Below, 11 crystals of space group C2/c that contain oxygen are examined one at a time until one has a band gap within 0.10 eV of 3.96 eV. Each band gap is calculated with LDA in SIESTA 5.4.2.

Earlier calculations give the volume per atom for every candidate, as shown in the following table.

<table>
<tr><th>candidate</th><th>volume per atom (Å³)</th></tr>
<tr><td>Ta2O5</td><td>11.55</td></tr>
<tr><td>Nb2O5</td><td>11.65</td></tr>
<tr><td>YTaO4</td><td>11.74</td></tr>
<tr><td>V2O5</td><td>9.78</td></tr>
<tr><td>Ca2In2O5</td><td>13.20</td></tr>
<tr><td>Mg3ZnO4</td><td>9.20</td></tr>
<tr><td>SbO2</td><td>12.39</td></tr>
<tr><td>LiMgBO3</td><td>8.66</td></tr>
<tr><td>MgGeO3</td><td>10.69</td></tr>
<tr><td>NaMgBO3</td><td>9.62</td></tr>
<tr><td>BiO2</td><td>13.99</td></tr>
</table>

For crystals of space group C2/c that contain oxygen, earlier results suggest that a larger volume per atom usually comes with a smaller band gap, and the search follows this.

The first candidate is Ta2O5, whose band gap comes out at 3.06 eV.

Since the value falls short of the target, MgGeO3 was taken next because of its smaller volume per atom of 10.69 Å³. The result is 2.52 eV.

MgGeO3 moves the result away from the target, against what its volume per atom would suggest. The search continues with this in mind. Since the value falls short of the target, LiMgBO3 was taken next because of its smaller volume per atom of 8.66 Å³. The result is 4.90 eV.

A linear estimate from the last two results points to a volume per atom of about 9.46 Å³. The closest candidate left is NaMgBO3, at 9.62 Å³. It gives 3.92 eV.

The search therefore ends with this crystal.